**Finding the biaxial strain in the (001) plane that gives SrTi2PbO6 (Fm-3m) its target volume per atom**

This part of the work searches over biaxial strain in the (001) plane for SrTi2PbO6 (Fm-3m) until its volume per atom matches 12.285 Å³ to within 0.020 Å³, using MACE-MPA-0 calculations in MACE. We can carry out the calculations at -1, 0, +1 and +2 %, and at no other settings.

At 0 %, the starting point, the result is 12.424 Å³. So far the result is too high. Since stretching a crystal usually gives it more volume, we moved to -1 % next, and that gave 12.275 Å³. We are now within the tolerance of the target, so no further runs are needed. In total the search took two runs.